## Selecting from crystals that contain antimony by minimum direct gap

The question is which of 16 crystals that contain antimony reaches a minimum direct gap of 0.879 eV, within 0.090 eV. We answer it by calculating one candidate after the other with PBEsol in VASP 6.6.1.

We start from values of volume per atom that were already calculated for every candidate:

| candidate | structure | volume per atom (Å³) |
|---|---|---|
| LiZr2SbO6 | C2/m | 16.19 |
| BiSbO4 | Cmmm | 14.30 |
| Al4Sb3P | Pmm2 | 26.82 |
| CaZrNi2Sb2 | R3m | 19.73 |
| Al4SbAsP2 | Pmm2 | 23.05 |
| Al2GaSb3 | I-4m2 | 29.10 |
| Li2Be2SbAs | P-6m2 | 17.02 |
| WSb2S6 | Aea2 | 22.99 |
| AlGa3Sb4 | Amm2 | 28.74 |
| Fe2SbAsS2 | P-1 | 14.96 |
| Zr2Pb4Sb2O13 | Imm2 | 14.47 |
| Li2TlSb | Heusler | 20.95 |
| Al7Sb2As4P | R3m | 24.28 |
| B4SbAs3 | P-43m | 14.67 |
| Ba4Sb2O | I4/mmm | 35.66 |
| Mg2Sb2O7 | C2/m | 13.76 |

Among crystals that contain antimony, a larger volume per atom has mostly gone together with a smaller minimum direct gap in earlier results, and this guides our choice.

The first candidate is Zr2Pb4Sb2O13, and its minimum direct gap comes out as 2.067 eV. The result is above the target. We therefore try Al7Sb2As4P, with a larger volume per atom of 24.28 Å³, and obtain 0.711 eV. Joining the last two results by a straight line, we expect the target at a volume per atom near 23.06 Å³. The closest remaining candidate is Al4SbAsP2 (23.05 Å³), which gives 0.603 eV. The value for Al4SbAsP2 lies further from the target, which the rule of thumb did not predict. So the volume per atom is not all that matters, and we go on. We fall short of the target, so the next candidate is CaZrNi2Sb2, with a smaller volume per atom of 19.73 Å³. Its result is 0.824 eV. The search is finished, since this crystal comes close enough to 0.879 eV. It took four runs.